The search concerns NaInO2 (R-3m): which biaxial strain in the (0001) plane gives a band gap of 1.982 eV, within 0.008 eV? It is carried out with PBEsol in Quantum ESPRESSO 7.5. Only the settings 0, +0.8, +1.6 and +2.4 % can be used for runs.

A first run at +1.6 % gives 1.935 eV. This is too low. With one run, the direction is not yet known, so a second run is made at 0 %, giving 2.023 eV. A straight line through the two latest results meets the target at about +0.75 %. The setting +0.8 % is taken as nearest and gives 1.980 eV. The target is reached within the tolerance, and the search is stopped.